The task is to find the biaxial strain in the (001) plane at which Sc2GeTe2Se2 (I-4m2) has a volume per atom of 25.59 Å³. A deviation of 0.05 Å³ is allowed. Each run is a calculation with PBEsol, done in VASP. A calculation is possible at -0.75, 0, +0.75 and +1.5 %, but at no other setting.

We start at +1.5 %. The result is 26.29 Å³.

We have a value that is too high. It is known that stretching a crystal usually gives it more volume. This points to 0 % as the next setting. That run gives 25.59 Å³. This meets the target of 25.59 Å³ within the tolerance. The search took two runs.